Target for this search: a minimum direct gap of 8.1 eV, within 0.2 eV, among 14 crystals with the rutile structure. Candidates are calculated in turn with r2SCAN in GPAW.

Earlier calculations already provide formation energy for all candidates, summarised in this table.

| candidate | formation energy (eV/atom) |
|---|---|
| CaC2 | -0.16 |
| CaH2 | -0.54 |
| TiO2 | -3.29 |
| BaH2 | -0.45 |
| CdCl2 | -1.35 |
| HfO2 | -3.76 |
| SnO2 | -1.89 |
| CaCl2 | -2.74 |
| GeO2 | -1.82 |
| CaI2 | -2.00 |
| ZnF2 | -2.57 |
| CdF2 | -2.43 |
| CaF2 | -4.14 |
| MgF2 | -3.82 |

For crystals with the rutile structure, earlier results indicate that minimum direct gap mostly falls where formation energy is higher. The search uses this to pick candidates.

The first candidate is CaCl2, with a minimum direct gap of 5.9 eV.

The value lies below the target. A candidate with a lower formation energy is needed. MgF2, at -3.82 eV/atom, gives 8.2 eV.

With this result the crystal that was looked for has been found.